The question is which of 10 crystals of space group Pm has an effective electron mass of 0.17 mₑ, to within 0.02 mₑ. We answer it with PBE calculations in SIESTA 5.4.2, one candidate at a time. We use crystal structures that were previously relaxed with PBEsol. Earlier calculations provide the band gap for every candidate, as the following table shows.

```
candidate,band gap (eV)
Ge3Sn3N8,0.8
Ge5SnN8,1.5
HfSiGeN4,2.2
TiSiGeN4,1.9
YAl4Ga3N8,2.4
ZrSiGeN4,2.1
MgCdCu4Si2Se8,0.8
ScAl4Ga3N8,3.2
Si2GeN4,3.8
Al5GaSb3As3,0.7
```

For crystals of space group Pm, earlier results link a larger band gap to a larger effective electron mass in most cases, which directs the search.

The search begins with TiSiGeN4, which yields 1.36 mₑ.

Being above the target, this points to a crystal with a smaller band gap, and Al5GaSb3As3, at 0.7 eV, yields 0.11 mₑ.

The value falls short of the target, and we choose Ge3Sn3N8, whose band gap is larger at 0.8 eV. It gives 0.17 mₑ.

This crystal therefore matches the target of 0.17 mₑ, and the search stops after three runs.